The target is a minimum direct gap of 2.5 eV, within 0.1 eV. There are 12 crystals of space group Pm to choose from. Candidates are calculated one by one, using revTPSS in VASP. A separate method was used for the structures. They were relaxed with PBEsol first.

The table below shows the known mean atomic mass of each candidate.

<table>
<tr><th>candidate</th><th>mean atomic mass (u)</th></tr>
<tr><td>MgSn3O4</td><td>55.6</td></tr>
<tr><td>AlGaIn2As4</td><td>78.3</td></tr>
<tr><td>SiGe2SnO8</td><td>35.0</td></tr>
<tr><td>TaNbP2O8</td><td>38.6</td></tr>
<tr><td>HfWO5</td><td>63.2</td></tr>
<tr><td>AlGaIn2P4</td><td>56.3</td></tr>
<tr><td>MgZn3O4</td><td>35.6</td></tr>
<tr><td>ScAl2GaN4</td><td>28.1</td></tr>
<tr><td>BaPbC2S2N2Cl2</td><td>53.2</td></tr>
<tr><td>ScAlIn2N4</td><td>44.7</td></tr>
<tr><td>AlGaIn2N4</td><td>47.8</td></tr>
<tr><td>TaNbAs2O8</td><td>46.0</td></tr>
</table>

Earlier results cover crystals of space group Pm. In them, the minimum direct gap is mostly smaller where the mean atomic mass is higher. This helps decide which candidate to try. First comes AlGaIn2N4. Its result is 0.8 eV. The result is below the target. A crystal with a lower mean atomic mass is needed. ScAl2GaN4 has a mean atomic mass of 28.1 u, and it gives 3.2 eV. A linear estimate points to a mean atomic mass of roughly 33.8 u. Of the remaining crystals, SiGe2SnO8 is closest, with 35.0 u. The calculation gives 1.9 eV. Consider where the search now stands. Judging by the results and the search rule, the wanted mean atomic mass lies between 28.1 u and 35.0 u. Every candidate still untried falls outside this interval. The best result so far is that of SiGe2SnO8. It reached 1.9 eV. The search therefore closes without a match.